Suppose we need an electron affinity of 4.13 eV, within 0.08 eV, and have 11 films that contain aluminium to choose from. Using PBEsol in Quantum ESPRESSO 7.5, we calculate the electron affinity of one candidate after another.

Each candidate's band gap is known from earlier calculations and is shown below.

```
candidate            crystal structure    film  band gap (eV)
Al3Ga2Sb2As3(11-20)                R3m   4.2 Å           1.49
Al3Ga2P5(010)                       Cm   3.9 Å           2.01
Li3AlGa2O6(010)                   C2/m  13.0 Å           2.79
AlHO2(010)                        Pnma   5.7 Å           4.42
YAlN2(11-20)                      P3m1   5.2 Å           1.41
AlGaIn3P5(010)                    Imm2   6.0 Å           0.26
AlGa2P2N(100)                     Imm2   3.6 Å           1.07
AlGa2AsP2(11-20)                  P3m1   7.8 Å           1.09
Al2O3(11-20)                       R3m   4.5 Å           2.89
AlInO3(11-20)                      R3m   6.5 Å           1.71
AlGaB2N4(11-20)                   P3m1   5.7 Å           2.08
```

Earlier results show a rule for films that contain aluminium: if the band gap is larger, the electron affinity is mostly smaller. The choice follows this rule.

The first candidate is Al2O3(11-20), with an electron affinity of 3.55 eV.

Too low. We pick a crystal with a smaller band gap, AlGaB2N4(11-20) (2.08 eV), and get 3.06 eV.

The rule of thumb fails for AlGaB2N4(11-20): its result moved away from the target. The band gap is not the whole story, so we go on. Since the value is too low, the next candidate has a smaller band gap: AlGaIn3P5(010) with 0.26 eV, giving 4.95 eV.

From the last two results, a linear estimate gives a band gap of about 1.05 eV. We take AlGa2P2N(100), the nearest remaining crystal at 1.07 eV, and get 4.13 eV.

So this is the crystal we wanted, found after four runs.